The biaxial strain in the (0001) plane is varied until the strain normal to the plane of InAlN2 (P3m1), calculated with PBEsol in GPAW 26.7.0, lies within 0.1 % of -0.5 %. Calculations are available only at -1.6, -0.8, +0.8 and +1.6 %.

The search starts at +1.6 %, which gives -1.0 %. The value so far is too low. Since a crystal that is stretched in a plane usually gets thinner across it, the next setting is -0.8 %, which gives 0.5 %. A straight line through the last two runs reaches the target at about +0.80 %. The nearest available setting, +0.8 %, gives -0.5 %. That lies close enough to the target of -0.5 %, and the search stops here.